Search for a given maximum atomic spin moment among crystals of the NiAs type

The aim is to identify, among 11 crystals of the NiAs type, a crystal whose maximum atomic spin moment is 3.25 μB within 0.07 μB. Calculations with PBEsol in GPAW are performed on one candidate at a time.

For each candidate the mean nearest-neighbour distance is known from prior calculations, as set out below.

| candidate | mean nearest-neighbour distance (Å) |
|---|---|
| VSe | 2.5594 |
| MnAs | 2.4619 |
| CrAs | 2.4878 |
| CoPd | 2.6049 |
| CoPt | 2.6195 |
| MnBi | 2.8124 |
| FeSb | 2.5360 |
| CoAg | 2.6711 |
| CoCu | 2.4627 |
| MnSi | 2.3632 |
| FePd | 2.6452 |

The choice of candidates rests on earlier findings for crystals of the NiAs type, according to which their mean nearest-neighbour distances and maximum atomic spin moments mostly increase together.

The first candidate is FeSb, and its maximum atomic spin moment comes out at 1.19 μB.

This result is too low, so a crystal with a larger mean nearest-neighbour distance is taken next: MnBi, whose mean nearest-neighbour distance is 2.8124 Å. It gives 3.29 μB.

The result matches the target of 3.25 μB, so this crystal is the one sought, found after two runs.